Task: set the pressure so that the minimum direct gap of AlN (wurtzite) is 4.90 eV, within 0.04 eV. Method: r2SCAN. Program: Quantum ESPRESSO 7.5. These calculations start from structures relaxed with another method, PBEsol. Calculations can be done at 0, 5, 10, 15 and 20 GPa and at no other setting.

The first run, at 15 GPa, gives 5.24 eV.

Above the target. One point gives no direction. Second run at 5 GPa: 4.87 eV. This lies within the tolerance. The search is complete after two runs.